Finding the biaxial strain in the (100) plane at which Ga (Cmce) reaches a given mean nearest-neighbour distance

At which biaxial strain in the (100) plane does Ga (Cmce) have a mean nearest-neighbour distance of 2.5561 Å, within 0.0030 Å? The calculations below, done with PBE in GPAW, answer this. We can only run the calculations at 0, +1.2, +2.4 and +3.6 %.

I started at 0 %, which gives 2.5408 Å. The value so far is too low. Since stretching a crystal usually moves its atoms apart, the next run was +2.4 %, which gave 2.5758 Å.

A straight line through the last two runs reaches the target at about +1.0 %. The nearest available setting is +1.2 %, which gives 2.5575 Å. That is within the tolerance of the target, so the search ends here.

For reference, the full list of runs, oldest first:

```
strain (%),mean nearest-neighbour distance (Å)
0,2.5408
2.4,2.5758
1.2,2.5575
```